Setting the mean nearest-neighbour distance of Y2GaInO6 (P-6m2) with the pressure: a worked example

Which pressure gives Y2GaInO6 (P-6m2) a mean nearest-neighbour distance of 2.0709 Å? We accept any result within 0.0010 Å. To find out, we run PBE calculations in ABINIT 10.8.3. Keep in mind that only a few settings are available. They are 0, 1.5, 3 and 6 GPa.

The first run is at 1.5 GPa. It gives 2.0765 Å. The current value is too high. Here the physics helps, since pressure usually brings the atoms closer together. The next setting is therefore 3 GPa. It gives 2.0702 Å. We have hit the target within the tolerance. The search is over. We can also estimate the exact setting. Interpolating between the runs, exactly 2.0709 Å is reached at about 2.83 GPa.